**Which of the crystals that contain gallium has the wanted mean nearest-neighbour distance**

This exercise looks for a mean nearest-neighbour distance of 2.14 Å, within 0.03 Å, among 14 crystals that contain gallium. Candidates are run one after the other with PBE in the unnamed code.

Below, the candidates are listed with their known mean atomic mass.

```
candidate     structure  mean atomic mass (u)
Ga8AuSb            C222                  87.7
AlGa3Sb3As         Amm2                  84.5
AlGa3P4            Amm2                  45.0
ScAlGa2In4N8         C2                  48.9
Zn2AlGaIn2O8        R3m                  41.8
Ga2In2SbP3          R3m                  73.0
AlGaIn2P4            Cm                  56.3
Ga3InB            Pm-3m                  67.0
Ga2In2As3N           Pm                  76.0
Ga2AsP               C2                  61.3
Ga2AsN             P3m1                  57.1
BaSr5GaBiO2      P4/mmm                  88.6
Sc3GaCu2O8         R-3m                  32.8
GaIn4Bi5          I-4m2                 157.4
```

The search is guided by earlier results for crystals that contain gallium: where the mean atomic mass is higher, the mean nearest-neighbour distance is mostly larger too.

First we calculate Ga8AuSb: the mean nearest-neighbour distance is 2.67 Å.

Since the value is above the target, the next choice is Sc3GaCu2O8, whose mean atomic mass is lower at 32.8 u. The result is 2.04 Å.

A straight line through the last two results puts the target at a mean atomic mass of about 41.5 u. Of those left, Zn2AlGaIn2O8 comes nearest (41.8 u), and it gives 1.99 Å.

With Zn2AlGaIn2O8 the result got worse, contrary to the rule of thumb. This shows that the mean atomic mass is only a rough guide. We continue. We need a higher value and therefore a higher mean atomic mass. The next candidate, Ga2AsN (57.1 u), yields 2.12 Å.

Ga2AsN meets the target with 2.12 Å. The search took four runs.